The task is to find the biaxial strain in the (100) plane at which the strain normal to the plane of AlCu2Ag2 (Immm) reaches 2.3 %, within 0.3 %. We answer this with EAM calculations in LAMMPS 22 Jul 2025. Calculations are available only at the following settings: -2.4, -1.2, +1.2 and +2.4 %.

The search begins with a run at −1.2 %, which gives 1.3 %.

So far the result is too low, and a crystal that is stretched in a plane usually gets thinner across it. The search therefore moves to −2.4 %, on the side that corrects this, and obtains 2.8 %. The target of 2.3 % lies between the results for −2.4 % and −1.2 %, which are neighbouring settings, but neither result is within the tolerance. The closer of the two is −2.4 %, with 2.8 %. A straight line between the two results reaches the target at about −2.0 %.